The runs below seek the pressure at which Si7Sn3C2 (P3m1) has a lattice parameter c of 18.67 Å, within 0.02 Å. All of them were carried out with PBE in CP2K. The settings available for runs are 0, 2, 4, 6 and 8 GPa, and each run uses exactly one of them.

A first calculation at 0 GPa returns 19.08 Å. The result up to here was too high. Given that pressure usually shortens the lattice parameters, the appropriate next setting was 4 GPa, and it gave 18.84 Å. From a straight line through the previous two points, the target should lie at about 6.8 GPa. The run at 6 GPa, the closest setting available, returns 18.74 Å. Drawing a straight line through the two most recent results puts the target at about 7.4 GPa. The closest setting that can be used is 8 GPa, which gives 18.66 Å. This meets the target of 18.67 Å within the tolerance, and the search stopped after four runs in total.